Selection from crystals of 5 elements by band gap

A crystal with a band gap of 0.9 eV, within 0.1 eV, was sought among 10 crystals of 5 elements. The band gap was calculated for one candidate after another with LAK in VASP 6.6.1. The crystal structures had been relaxed with PBEsol before these calculations were made. Known values of the mean atomic mass for all candidates are listed below.

| candidate | mean atomic mass (u) |
|---|---|
| Zn2AlGa2InO8 (Pm) | 38.6 |
| ScInSiGeO7 (P1) | 33.9 |
| Y3ScGa4In4N12 (P3m1) | 50.7 |
| Al3GaBi2SbP (Cm) | 90.2 |
| Mg2Cd6TeSe4S3 (Cm) | 78.9 |
| BaNaCeAsO6 (F-43m) | 47.1 |
| Ti2CoNiPd2Si2 (Pm) | 60.3 |
| LuScTaNbO8 (P2) | 51.8 |
| ZrHfTiSiO8 (Imm2) | 39.5 |
| BaGaBO3F2 (P6_3/m) | 38.0 |

Earlier results for crystals of 5 elements show that those with a higher mean atomic mass mostly have a smaller band gap, and this was used to guide the choice of candidates.

A value of 1.9 eV was obtained for Mg2Cd6TeSe4S3, the first candidate.

Too high a result was obtained, and the next candidate, Al3GaBi2SbP, was picked for its higher mean atomic mass of 90.2 u. Its result is 0.9 eV.

With this value the target of 0.9 eV is reached within the tolerance, and this crystal was taken as the answer after two runs.